The task is to find the biaxial strain in the (0001) plane at which Ti3Co3SiGe2 (P-6) has a density of 6.83 g/cm³, to within 0.01 g/cm³. The calculations use SevenNet-0 in SevenNet 0.13.0. Only the following settings are available for runs: -2, -1, 0, +1 and +2 %.

Starting at 0 %, we find 6.72 g/cm³.

Here stretching a crystal usually lowers its density. With the value so far too low, that places the next run at -1 %, and the result there is 6.77 g/cm³.

If the value changes linearly, the target lies at about -2.2 %. So we take -2 %, the nearest setting, and find 6.83 g/cm³.

This result is close enough to the target of 6.83 g/cm³, and we stop here after three runs.